**Which biaxial strain in the (001) plane brings the strain normal to the plane of Li5GaTeN2 (P4/mmm) to its target value**

At what biaxial strain in the (001) plane does the strain normal to the plane of Li5GaTeN2 (P4/mmm) come to 0.12 %, within 0.02 %? To answer this, we ran calculations with PET-MAD-S 1.6 in UPET 0.3.1 at a sequence of settings. The set of settings we were able to run comprises -1, -0.5, +0.5 and +1 % and nothing else.

The search opened with a run at −1 %, which gave 0.25 %. The value obtained so far was too high, and since a crystal that is stretched in a plane usually gets thinner across it, the search moved to +0.5 %, which gave −0.12 %. Following a straight line through the previous two results, we expected to meet the target at about −0.47 %. The closest available setting, −0.5 %, gave 0.12 %. The result matches the target of 0.12 % within the tolerance, and with three runs made the search was finished.